This section asks which of 12 crystals that contain oxygen reaches a maximum zone-centre phonon frequency without LO shift of 1113 cm⁻¹, to within 30 cm⁻¹. Candidates are calculated one by one with MACE-MPA-0 in MACE. The table below lists the mean nearest-neighbour distance for each candidate. The values come from earlier calculations.

| candidate | mean nearest-neighbour distance (Å) |
|---|---|
| HfSi2GeO8 (R3m) | 1.66 |
| HfSi2GeO8 (Pm) | 1.85 |
| CdGeH2O4 (Pm) | 1.42 |
| Ca2ZrSnO6 (P4/mmm) | 2.21 |
| CdCuSnO3 (Pmm2) | 2.01 |
| LiAgBi2O6 (R32) | 2.11 |
| Mg2Zn2GeO5 (R3m) | 2.00 |
| Ba2NbSnO6 (I4/m) | 2.25 |
| La5AlO9 (R3) | 2.17 |
| Na4SrCO (P-6m2) | 2.46 |
| PbSbAsO6 (P312) | 1.98 |
| Sc2GeSnO7 (Cm) | 1.89 |

Among crystals that contain oxygen, a larger mean nearest-neighbour distance mostly goes with a lower maximum zone-centre phonon frequency without LO shift, as earlier results show. The search uses this to choose the next candidate.

The search starts with Na4SrCO, which gives 391 cm⁻¹.

Being below the target, this calls for a candidate with a smaller mean nearest-neighbour distance. La5AlO9, at 2.17 Å, gives 632 cm⁻¹.

Line through the last two results: mean nearest-neighbour distance ≈ 1.59 Å. Nearest candidate left is HfSi2GeO8 (R3m) at 1.66 Å. It gives 1113 cm⁻¹.

The result meets the target of 1113 cm⁻¹ within the tolerance. This crystal is the one sought, and the search ends after three runs.